**Matching a set elastic constant C12 among crystals that contain ruthenium**

This search goes through 14 crystals that contain ruthenium, one at a time, until one shows an elastic constant C12 of 157.9 GPa within 3.0 GPa. Method: PBEsol in Quantum ESPRESSO 7.5.

Earlier calculations give the formation energy of every candidate:

```json
[
  {"candidate": "IrRu", "structure": "P-3m1", "formation energy (eV/atom)": -0.023},
  {"candidate": "HfNiRuSi2", "structure": "I-4m2", "formation energy (eV/atom)": -0.772},
  {"candidate": "RuWMo2", "structure": "Heusler", "formation energy (eV/atom)": 0.197},
  {"candidate": "IrRu", "structure": "P4/mmm", "formation energy (eV/atom)": -0.027},
  {"candidate": "ZnCoRuGe", "structure": "F-43m", "formation energy (eV/atom)": -0.166},
  {"candidate": "TiTa2Ru3", "structure": "P4/mmm", "formation energy (eV/atom)": -0.448},
  {"candidate": "NiRu2", "structure": "P6_3/mmc", "formation energy (eV/atom)": 0.096},
  {"candidate": "RuWSi", "structure": "half-Heusler", "formation energy (eV/atom)": -0.177},
  {"candidate": "Ga2RhRu", "structure": "Heusler", "formation energy (eV/atom)": -0.551},
  {"candidate": "Ti2CuRu", "structure": "P4/mmm", "formation energy (eV/atom)": -0.396},
  {"candidate": "NiRu", "structure": "P4/mmm", "formation energy (eV/atom)": 0.171},
  {"candidate": "TaRuP", "structure": "half-Heusler", "formation energy (eV/atom)": -0.544},
  {"candidate": "Al3NiIrRu", "structure": "P4mm", "formation energy (eV/atom)": -0.771},
  {"candidate": "TaNbRuW", "structure": "F-43m", "formation energy (eV/atom)": -0.113}
]
```

The choice follows earlier results for crystals that contain ruthenium: those with a higher formation energy mostly have a higher elastic constant C12 as well.

TaRuP is calculated first and gives 190.3 GPa. That is too high, so the next candidate should have a lower formation energy: HfNiRuSi2, with -0.772 eV/atom, which gives 157.3 GPa. Close enough to 157.9 GPa, so this crystal is the one looked for.